**Finding a crystal with a given band gap among crystals of four elements**

The task is to find, among 12 crystals of four elements, one with a band gap of 2.6 eV, within 0.2 eV. Candidates are calculated one after another with PW91 in GPAW. All calculations start from structures previously relaxed with PBE. We already have the mean atomic mass for each crystal, as follows.

<table>
<tr><th>candidate</th><th>structure</th><th>mean atomic mass (u)</th></tr>
<tr><td>Mg3Zn4CdO8</td><td>Pm</td><td>35.93</td></tr>
<tr><td>ScAl2GaO6</td><td>R3</td><td>26.46</td></tr>
<tr><td>Al3Ga2As2P3</td><td>Imm2</td><td>46.32</td></tr>
<tr><td>NaLiPtH4</td><td>I-4m2</td><td>32.72</td></tr>
<tr><td>CaLiAlF6</td><td>P-31c</td><td>20.89</td></tr>
<tr><td>AlGa4InN6</td><td>P3m1</td><td>42.06</td></tr>
<tr><td>NaAgAuAs</td><td>Amm2</td><td>100.69</td></tr>
<tr><td>Hf2NiPtGe2</td><td>P-4m2</td><td>126.00</td></tr>
<tr><td>MgPbSeS</td><td>Pmm2</td><td>85.63</td></tr>
<tr><td>Al8Cu2PtIr</td><td>P422</td><td>60.85</td></tr>
<tr><td>AlGaSbN</td><td>Pmm2</td><td>58.12</td></tr>
<tr><td>In6SbAs4P</td><td>Cm</td><td>95.11</td></tr>
</table>

For crystals of four elements, earlier results suggest that the band gap is mostly smaller where the mean atomic mass is higher. We use this as a guide.

The search begins with Mg3Zn4CdO8, for which the band gap is 1.3 eV. Since the result is below the target, the next candidate should have a lower mean atomic mass. We choose ScAl2GaO6 (26.46 u), which gives 4.5 eV. From a straight line through the two most recent results, the target corresponds to a mean atomic mass of about 32.08 u. The closest remaining crystal is NaLiPtH4 (32.72 u), with a result of 2.1 eV. After three runs, we stop the search without having found the crystal we were looking for. The rule we followed, together with the values obtained so far, places the wanted mean atomic mass between 26.46 u and 32.72 u. No candidate left on the list lies in that interval. The nearest value we obtained was 2.1 eV, for NaLiPtH4.